For K3Ta3B2O12 (P-62m), the share of K replaced by Rb is sought at which the lattice parameter a equals 8.9069 Å to within 0.0030 Å. The calculations use SevenNet-l3i5+D3(BJ) in SevenNet. Runs can be carried out at the following settings only: 0, 33.3, 66.7 and 100 %.

The initial run at 0 % gives a value of 8.8471 Å.
The first value, obtained at the extreme setting, falls short of the target. Only one side is left open, and the next run, with 66.7 %, gives 8.8959 Å.
The last step went the right way but not far enough, so the next run is at 100 %. It gives 8.9069 Å.
This value meets the tolerance, and no further runs are needed.